**The biaxial strain in the (10-10) plane required for a set minimum direct gap in LiTaO3 (R3c)**

Exercise: at which biaxial strain in the (10-10) plane does the minimum direct gap of LiTaO3 (R3c) reach 3.82 eV, within 0.01 eV? We answer this with PBEsol calculations in the unnamed code. Consider only -1.6, -0.8, 0, +0.8 and +1.6 %, since runs at any other setting are not possible here.

A first calculation at +0.8 % gives 3.75 eV. The first value lies below the target. A second run at -0.8 % is needed to find the direction, and it yields 3.84 eV.

The target lies between the results at -0.8 % and +0.8 %. The next run is therefore at 0 %, between them. It gives 3.82 eV. This meets the target of 3.82 eV within the tolerance. The search ends after three runs.